**Screening crystals of space group R-3m for a target maximum zone-centre phonon frequency without LO shift**

Among 11 crystals of space group R-3m, we look for one with a maximum zone-centre phonon frequency without LO shift of 279.9 cm⁻¹, within 20.0 cm⁻¹. The maximum zone-centre phonon frequency without LO shift is calculated with PBE in GPAW 26.7.0 for one candidate after another. Earlier calculations give the following values of volume per atom for the candidates.

| candidate | volume per atom (Å³) |
|---|---|
| Ge2SeS | 21.3 |
| Sn2TeSe | 30.1 |
| Mg4SiGe | 21.7 |
| SnPbTe2 | 33.9 |
| BaGeF6 | 14.6 |
| SnPbSe2 | 28.8 |
| ZrTaB2 | 13.3 |
| SrMgSe2 | 25.8 |
| Bi | 36.8 |
| RbLuO2 | 16.8 |
| SrMgI4 | 40.1 |

Earlier results for crystals of space group R-3m show that those with a larger volume per atom mostly have a lower maximum zone-centre phonon frequency without LO shift. We use this to guide the choice.

The first candidate is ZrTaB2, and its maximum zone-centre phonon frequency without LO shift comes out as 617.4 cm⁻¹. This is too high, so we turn to a crystal with a larger volume per atom: SnPbSe2, whose volume per atom is 28.8 Å³. It gives 136.7 cm⁻¹. A straight line through the last two results puts the target at a volume per atom of about 24.2 Å³. Among the crystals left, SrMgSe2 comes nearest, with 25.8 Å³, and it gives 244.9 cm⁻¹. By a straight-line estimate, we want a volume per atom of about 24.8 Å³. The remaining candidate closest to this is Mg4SiGe, at 21.7 Å³, and it gives 278.9 cm⁻¹. This crystal meets the requirement, which completes the search.